The task is to find, among 13 crystals of four elements, one with a volume per atom of 27.4 Å³ within 0.7 Å³. Candidates are calculated one after another using r2SCAN in VASP 6.6.1. The following table gives the known mean atomic mass for each candidate.

```
candidate,structure,mean atomic mass (u)
LaScAg2O4,P2/c,58
YSc4GaN6,Cm,35
Ba2BiPO6,Fm-3m,61
Zn2GaCuTe4,I-42m,97
CaSn2PbO6,I-42m,58
Sc2AlGaN4,P3m1,30
MgCd2Te2Se,Cm,97
Si2GePbO8,C2,39
SrCaSn2Se6,Fm-3m,84
Sr3Si6N2O12,P-3,28
Zr2TiTaN2,Amm2,73
Al4Co2AgRu,I4/mmm,54
CoPtSiGe,Pmn2_1,89
```

To guide the choice, we rely on earlier results for crystals of four elements: where the mean atomic mass is higher, the volume per atom is mostly larger as well.

First, CoPtSiGe is calculated, giving a volume per atom of 14.0 Å³. Since the value is too low, we try Zn2GaCuTe4, whose mean atomic mass is higher at 97 u. The result is 27.9 Å³. This crystal meets the requirement, so no further candidates need to be checked.